**Which of the crystals of two elements meets a target minimum direct gap?**

Among 13 crystals of two elements, we seek one with a minimum direct gap of 1.740 eV to within 0.100 eV, calculating the minimum direct gap with optB88-vdW in SIESTA for one candidate at a time. The crystal structures had previously been relaxed with PBE. Each candidate is listed below together with its mean atomic mass, which is known beforehand.

| candidate | mean atomic mass (u) |
|---|---|
| Co3O4 (Fd-3m) | 34.40 |
| SiC (zinc blende) | 20.05 |
| Ga2Se3 (Cc) | 75.27 |
| Al4C3 (R-3m) | 20.57 |
| SiC (P6_3mc) | 20.05 |
| TiO2 (Pbca) | 26.62 |
| NaS (P-62m) | 27.52 |
| Si11Ge (Cm) | 31.80 |
| Ta2O5 (Cmmm) | 63.13 |
| Si5Ge (P3m1) | 35.51 |
| GaN (wurtzite) | 41.87 |
| Ga2O3 (R-3c) | 37.49 |
| Al2O3 (R-3c) | 20.39 |

For crystals of two elements, earlier data suggest that the minimum direct gap is mostly smaller where the mean atomic mass is higher, which is used to direct the search. The search starts with Ga2O3, yielding 2.469 eV. With the value too high, a higher mean atomic mass is sought, and GaN (41.87 u) is selected. It returns 1.742 eV. This crystal thus satisfies the target, and the search ends after two runs in total.